The question was which biaxial strain in the (010) plane brings the in-plane stress of ZnCu6Bi (Pmm2) to 1.884 GPa, give or take 0.200 GPa. I answered it with SevenNet-l3i5 runs in SevenNet. Keep in mind that the settings are limited to -2, -1, +1 and +2 %.

I started at +1 %. That gave 1.011 GPa.

So far the value is too low. Since more stretching needs more tensile stress, the next setting should be +2 %. It gives 1.930 GPa.

This lies within the tolerance of the target. The search took two runs.